# Finding the biaxial strain in the plane normal to [001] that gives Sn (diamond) the wanted shortest interatomic distance

The aim here is to find the biaxial strain in the plane normal to [001] at which the shortest interatomic distance of Sn (diamond) reaches 2.894 Å, within 0.002 Å. The calculations use PBE in the unnamed code. Only the settings -2.6, -1.84, -0.73, 0 and +1.17 % were available for the calculations.

The search begins at -1.84 %, with a result of 2.864 Å.

The value so far is too low. Since stretching a crystal usually moves its atoms apart, the next setting should lie on the side that corrects this, so we try 0 %, which gives 2.882 Å.

Going by a straight line through the last two runs, the target lies at about +1.23 %. So the next run is at +1.17 %, the nearest possible setting, which gives 2.894 Å.

Since the result now agrees with the target within the tolerance, no further runs are needed.